One of 14 crystals that contain lead with a formation energy of -3.02 eV/atom, within a tolerance of 0.10 eV/atom, is sought. The candidates are calculated in turn with r2SCAN, using VASP 6.6.1. From earlier calculations, the mean nearest-neighbour distance is known for each of the candidates. The table below gives these values.

| candidate | mean nearest-neighbour distance (Å) |
|---|---|
| SiGe3Pb2 (Cm) | 2.5099 |
| HfSi3PbO9 (P-6c2) | 1.7259 |
| CdSn2Pb3Te6 (Cmmm) | 3.1311 |
| HfTiPb2O6 (Amm2) | 2.0382 |
| BeAg2PbSe4 (I-4) | 2.3981 |
| GaPbBiTe4 (I-4m2) | 2.9134 |
| Mg2Pb (CdI2 type) | 3.1694 |
| CaZrHfPbO6 (F-43m) | 2.2223 |
| Ba4SnPbO8 (Cmmm) | 2.2382 |
| Sn2Pb3Se4S (R3m) | 3.0099 |
| CoPb2TeO6 (Fm-3m) | 2.1121 |
| CaPb2O5 (C2/c) | 2.1067 |
| BaWMoPbO8 (I-4) | 1.9350 |
| Mn2PbTe2Se (Imm2) | 2.7272 |

Among crystals that contain lead, earlier results indicate that the formation energy is mostly higher where the mean nearest-neighbour distance is larger. The candidates are selected with this in mind.

For the first candidate, HfTiPb2O6, the calculation gives -2.73 eV/atom. Since the value exceeds the target, a candidate with a smaller mean nearest-neighbour distance is chosen, namely BaWMoPbO8 (1.9350 Å). The calculation yields -2.44 eV/atom. The result obtained for BaWMoPbO8 does not follow the expected trend and moves away from the target. Hence the mean nearest-neighbour distance is not all that counts, and additional candidates are calculated. To lower the result, a crystal with a smaller mean nearest-neighbour distance is required, and HfSi3PbO9, with 1.7259 Å, is selected. It gives -3.02 eV/atom. This crystal meets the target of -3.02 eV/atom within the tolerance and is thus the one that was sought. The search required three runs.